Candidates are drawn from 12 crystals that contain copper, and for each in turn the density is calculated with PET-MAD-S 1.6 in UPET 0.3.1. The aim is a value of 4.71 g/cm³, within 0.40 g/cm³.

Each candidate's mean atomic mass, known beforehand, is given in the table below.

| candidate | structure | mean atomic mass (u) |
|---|---|---|
| CuIr | WC type | 127.88 |
| AlGaCu6F12 | R-3m | 35.30 |
| Cu2Ir | CdI2 type | 106.44 |
| Al4Cu15 | P4/mmm | 55.85 |
| GaCuS2 | R3m | 49.35 |
| Cu3Au | Cu3Au type | 96.90 |
| KInCuS3 | Imm2 | 52.27 |
| Cu3I2Br | Imm2 | 87.39 |
| Ba2CuSe3 | P-6 | 95.85 |
| CuPtO2 | R-3m | 72.66 |
| InCuSe2 | I-42d | 84.08 |
| Ti2CuAuSi4 | P-4m2 | 58.57 |

For crystals that contain copper, earlier calculations indicate that the density is mostly higher where the mean atomic mass is higher. The selection of candidates follows this trend.

Starting with Al4Cu15, one obtains 7.51 g/cm³. The value lies above the target, so GaCuS2, whose mean atomic mass of 49.35 u is lower, is calculated next, giving 4.76 g/cm³. With the target of 4.71 g/cm³ met within the tolerance, the search ends here, after two runs, with this crystal.